Films that contain niobium: finding a match for a target surface energy

We're looking among 10 films that contain niobium for one with a surface energy of 1.93 J/m², to within 0.09 J/m². We work through them one by one, using PBEsol in Quantum ESPRESSO. Here is the mean nearest-neighbour distance of each candidate, from earlier calculations:

```
candidate       crystal structure   film  mean nearest-neighbour distance (Å)
NbMo5(010)                   Cmmm  8.9 Å                                2.660
TaNbC(11-20)                 P3m1  7.8 Å                                2.111
Li2TaNbO6(010)               Amm2  6.6 Å                                1.866
LaNbSi2O8(100)              I-4m2  3.4 Å                                1.725
ScNbO4(100)                Pmn2_1  8.5 Å                                1.891
HfTiNbC3(110)                I4mm  4.5 Å                                2.141
HfNbNO3(100)                 P2_1  5.0 Å                                1.952
NbSiC2(10-10)              P6_3mc  5.5 Å                                1.911
ZrNb3(010)                   Cmmm  9.6 Å                                2.809
BaNbMnAs2(100)              I-4m2  8.0 Å                                2.651
```

For films that contain niobium, a larger mean nearest-neighbour distance has mostly gone with a higher surface energy in earlier results, so that's a useful guide here. Our first calculation is for NbSiC2(10-10), and it gives 1.78 J/m². Since the result is below the target, we pick HfNbNO3(100) with its larger mean nearest-neighbour distance of 1.952 Å. That gives 1.24 J/m². So HfNbNO3(100) took us further from the target, even though mean nearest-neighbour distance said otherwise. Mean nearest-neighbour distance is only a rough guide, and the search continues. Since the result is below the target, we pick HfTiNbC3(110) with its larger mean nearest-neighbour distance of 2.141 Å. That gives 1.97 J/m². That's on target: HfTiNbC3(110) gives 1.97 J/m², and it took three runs in total.